Search over pressure for a target lattice parameter c of ZrTa7C8 (P2/m)

For ZrTa7C8 (P2/m), the pressure was sought at which the lattice parameter c equalled 10.375 Å to within 0.004 Å. The lattice parameter c was calculated with PET-OMAD-S using UPET. No settings other than 0, 2.5, 5 and 7.5 GPa could be used for the runs.

The first run, at 0 GPa, gave 10.462 Å.
The current value was too high, and because pressure usually shortens the lattice parameters, the search turned to the side this implied. At 2.5 GPa the result was 10.433 Å.
A linear estimate put the target at approximately 7.5 GPa. The closest setting that could be used was 7.5 GPa, where the result was 10.377 Å.
The target was reached at 7.5 GPa, with a value of 10.377 Å. The search had taken three runs.

The runs were made in the order shown in the table below.

```
pressure (GPa)   c (Å)
0               10.462
2.5             10.433
7.5             10.377
```